Biaxial strain in the (0001) plane as a control on the mean nearest-neighbour distance of WMo3Se8 (P-6m2)

For WMo3Se8 (P-6m2), we search for the biaxial strain in the (0001) plane that yields a mean nearest-neighbour distance of 2.5492 Å within 0.0007 Å, running rev-vdW-DF2 calculations in VASP. We restrict the runs to 0, +0.5, +1 and +1.5 %, and no intermediate settings are computed.

At 0 %, the first calculation yields 2.5412 Å. The current result is too low, and stretching a crystal usually moves its atoms apart. The next run therefore uses +1 % and yields 2.5478 Å. The direction is right, but the step falls short. At +1.5 %, further along, we obtain 2.5513 Å. The neighbouring settings +1 % and +1.5 % give results on either side of 2.5492 Å, but neither falls within the tolerance. The closer of the two is +1 %, with 2.5478 Å. A straight line between the two results reaches the target at about +1.20 %.

For reference, the table below gives the full sequence of runs described so far.

| strain (%) | mean nearest-neighbour distance (Å) |
|---|---|
| 0 | 2.5412 |
| 1 | 2.5478 |
| 1.5 | 2.5513 |